# Biaxial strain in the (001) plane needed for the target minimum direct gap of CsTlAs2F12 (P-1)

We look for the biaxial strain in the (001) plane at which CsTlAs2F12 (P-1) has a minimum direct gap of 4.87 eV, within 0.01 eV. All runs use PBE in GPAW. Only the settings -3.6, -2.4, -1.2 and 0 % are available for runs.

The first run, at 0 %, gives 5.00 eV. Since the first run, at an extreme setting, came out too high, settings on only one side are left. Next: -2.4 %, giving 4.91 eV. The last two runs, joined by a straight line, point to about -3.5 %. The nearest setting available is -3.6 %, which gives 4.87 eV. This is close enough to the target, and the search ends after three runs.